Search among crystals of space group P3m1 for a crystal with a given mean nearest-neighbour distance

The aim is to find, among 17 crystals of space group P3m1, a crystal whose mean nearest-neighbour distance is within 0.0300 Å of 2.1052 Å. Each candidate is calculated in turn with PBE in VASP.

Each candidate's mean atomic mass, already known, is listed in the table.

\begin{tabular}{lr}
\hline
candidate & mean atomic mass (u) \\
\hline
Mg2PI & 52 \\
TaNbVN3 & 61 \\
Ga2In3BN6 & 48 \\
TaNb3N4 & 64 \\
CdHg2Se3 & 125 \\
Mn2NCl & 40 \\
Cd5PbTe5Se & 124 \\
CrNiO2 & 36 \\
Hf3GeSnC3 & 95 \\
Mg2AsI & 63 \\
FeNiO2 & 37 \\
Cd3Hg3Se2S4 & 102 \\
Ag4Hg2BrCl5 & 91 \\
HfTi3Al2C2 & 50 \\
Cd6TeSe2S3 & 88 \\
YAlIn2N4 & 50 \\
InPd & 111 \\
\hline
\end{tabular}

The choice uses the trend found earlier for crystals of space group P3m1: a higher mean atomic mass mostly comes with a larger mean nearest-neighbour distance. HfTi3Al2C2 comes first and gives 2.3313 Å. Being too high, the result calls for a lower mean atomic mass. CrNiO2, with 36 u, gives 2.0586 Å. A straight line through the last two points gives a mean atomic mass of about 38 u. We take FeNiO2, whose mean atomic mass of 37 u is nearest among those left, and obtain 2.1178 Å. This result is within tolerance of the target, so this is the crystal sought.